This page tracks a search: what biaxial strain in the (100) plane brings the mean nearest-neighbour distance of SiGe3 (P-4m2) to 2.4354 Å, to within 0.0030 Å? The calculations use rVV10 in the unnamed code. We can run the calculations only at -3, -2, -1 and 0 %.

Starting at −1 %, we obtain 2.4444 Å. So far the result is too high. We know that stretching a crystal usually moves its atoms apart, so the next run uses −2 % and gives 2.4294 Å. We find no setting that hits 2.4354 Å. The results for −2 % and −1 % sit on either side of it, both outside the tolerance. Of the two, −2 % is closer, with 2.4294 Å. A straight line through both results crosses 2.4354 Å near −1.6 %.